Which of 12 crystals of two elements had a Debye temperature of 313 K, to within 40 K, was determined by calculating one candidate at a time with PBEsol+D3(BJ) in SIESTA 5.4.2.

Values of the mean nearest-neighbour distance, taken from earlier calculations, were available for all candidates and are listed below.

| candidate | structure | mean nearest-neighbour distance (Å) |
|---|---|---|
| SiC | zinc blende | 1.885 |
| CdTe | wurtzite | 2.783 |
| NaCl | rock salt | 2.756 |
| SiC | P6_3mc | 1.883 |
| MgO | rock salt | 2.101 |
| MgSe | rock salt | 2.709 |
| InAs | Pa-3 | 2.626 |
| MgS | rock salt | 2.572 |
| InAs | zinc blende | 2.627 |
| GaAs | wurtzite | 2.443 |
| SrO | rock salt | 2.545 |
| GaP | wurtzite | 2.347 |

In earlier results for crystals of two elements, those with a larger mean nearest-neighbour distance had mostly shown a lower Debye temperature. The candidates were selected on this basis.

1. First, MgS was calculated, giving 604 K.
2. The value lay above the target. CdTe, with a larger mean nearest-neighbour distance of 2.783 Å, was calculated next and gave 146 K.
3. A linear estimate from the last two results placed the target near a mean nearest-neighbour distance of 2.706 Å. The closest remaining candidate was MgSe, at 2.709 Å, which gave 417 K.
4. A straight line through the last two results put the target at a mean nearest-neighbour distance of about 2.737 Å. Of the remaining candidates, NaCl (2.756 Å) came nearest and gave 333 K.

The result matched the target of 313 K within the tolerance, so this crystal was the one sought.